The target is an effective electron mass of 0.187 mₑ, within 0.030 mₑ, among 11 crystals that contain oxygen. Each candidate is calculated separately with PW91 in GPAW. All structures had first been relaxed, using LDA.

The table lists the band gap of each candidate from earlier calculations.

| candidate | structure | band gap (eV) |
|---|---|---|
| NaTaSO2 | P4/mmm | 1.254 |
| MgZn4CdO6 | R3 | 0.997 |
| LaAlO3 | P3m1 | 2.622 |
| BaSrHfTiO6 | Pmm2 | 2.619 |
| LaScO3 | P3m1 | 3.644 |
| Sr2HfTiO6 | P4mm | 2.710 |
| Ca2MgCdSi4O12 | C2 | 4.453 |
| LaYO3 | P3m1 | 4.128 |
| Zn4CdSnO6 | R3 | 1.609 |
| CaCdSi2O6 | C2/c | 3.825 |
| SiGePb2O8 | Pm | 0.396 |

The choice is guided by earlier results for crystals that contain oxygen: where the band gap is larger, the effective electron mass is mostly larger as well.

1. Calculated first, LaYO3 gives 1.027 mₑ.
2. This is above the target. A candidate with a smaller band gap should help, and NaTaSO2 has one, at 1.254 eV. Its result is 0.254 mₑ.
3. The last two results, joined by a straight line, suggest a band gap of about 1.005 eV. Among the rest, MgZn4CdO6 (0.997 eV) is nearest. It gives 0.181 mₑ.

The search therefore ends here with the crystal sought.